The task is to find, among 11 crystals of space group Pm, one with a Young's modulus of 411.9 GPa, to within 7.0 GPa. Each candidate needs its own MACE-MPA-0 calculation in MACE. For each candidate we already know the mean nearest-neighbour distance from previous calculations, as the table shows.

```
candidate	mean nearest-neighbour distance (Å)
CoNi5Pd2Si8	2.300
Ni3Ru5Si2Ge2	2.431
CrFeB7C	1.753
In6As5P	2.645
Ti5Pd3Si8	2.468
Fe3Pd5	2.623
PtIrSi	2.402
ZrNb3C2N2	2.231
InCu3Ag2Sn2	2.698
Si2GeSn3N8	1.851
Co2PtIrSi4	2.326
```

The choice follows a trend from earlier results for crystals of space group Pm. Where the mean nearest-neighbour distance is larger, the Young's modulus is mostly lower.

You start with Fe3Pd5, which gives 146.9 GPa. The result lies below the target. You move to a smaller mean nearest-neighbour distance and pick Si2GeSn3N8 (1.851 Å), which yields 129.5 GPa. The result for Si2GeSn3N8 moves away from the target, against the rule of thumb, so the mean nearest-neighbour distance is not all that counts. The search continues. Since the value falls short of the target, CrFeB7C comes next, with a smaller mean nearest-neighbour distance of 1.753 Å. It gives 416.7 GPa. The value is close enough to 411.9 GPa, so this crystal is the answer.